Target elastic constant C12 among crystals that contain carbon

Which of 10 crystals that contain carbon has an elastic constant C12 of 84.73 GPa, within 4.00 GPa? Candidates are calculated one at a time with PBEsol in VASP.

For each candidate, the volume per atom has been calculated before. These values are summarised in the table that follows.

<table>
<tr><th>candidate</th><th>structure</th><th>volume per atom (Å³)</th></tr>
<tr><td>TiSiCN</td><td>P4/mmm</td><td>9.21</td></tr>
<tr><td>K2SrC2O6</td><td>R-3m</td><td>14.83</td></tr>
<tr><td>Sc3C2I</td><td>P-3m1</td><td>16.51</td></tr>
<tr><td>Si7C</td><td>I-42m</td><td>17.07</td></tr>
<tr><td>HfMoC2</td><td>P4/mmm</td><td>11.07</td></tr>
<tr><td>Ge5C3</td><td>P-43m</td><td>14.30</td></tr>
<tr><td>Rb2PtC2</td><td>P-3m1</td><td>25.73</td></tr>
<tr><td>In4CN3</td><td>Pm-3m</td><td>12.80</td></tr>
<tr><td>V2C</td><td>CdI2 type</td><td>10.59</td></tr>
<tr><td>TiNbAlC</td><td>P-6m2</td><td>13.91</td></tr>
</table>

We rely on a trend found in earlier results for crystals that contain carbon. A larger volume per atom there mostly comes with a lower elastic constant C12. This trend informs which candidate to try.

For Sc3C2I, the first candidate, the elastic constant C12 is 64.25 GPa.

Too low a result calls for a smaller volume per atom. The candidate K2SrC2O6, at 14.83 Å³, gives 36.15 GPa.

The value for K2SrC2O6 went the wrong way. This shows that the volume per atom is not the only factor. Since the value is too low, HfMoC2 is taken next for its smaller volume per atom of 11.07 Å³. The result is 246.51 GPa.

Drawing a straight line through the last two results gives a volume per atom near 13.96 Å³. TiNbAlC, with a volume per atom of 13.91 Å³, is the nearest candidate left and yields 94.00 GPa.

A linear estimate from the last two results places the target near a volume per atom of 14.08 Å³. The closest remaining candidate is Ge5C3, at 14.30 Å³, which gives 85.07 GPa.

The result agrees with the target of 84.73 GPa within the tolerance. This crystal is the one looked for.